Question: which biaxial strain in the (001) plane gives CaMgSi2O6 (C2/c) a strain normal to the plane of −0.8 %, to within 0.1 %? Runs with LAMMPS at the rigid-ion Morse level settle it. The possible settings are -2, -1, +1 and +2 %, and no others.

Starting at −1 %, we obtain 0.4 %. Because a crystal that is stretched in a plane usually gets thinner across it, a result that is too high points to +2 %. That run gives −0.8 %. With −0.8 % at +2 %, the target of −0.8 % is met after two runs.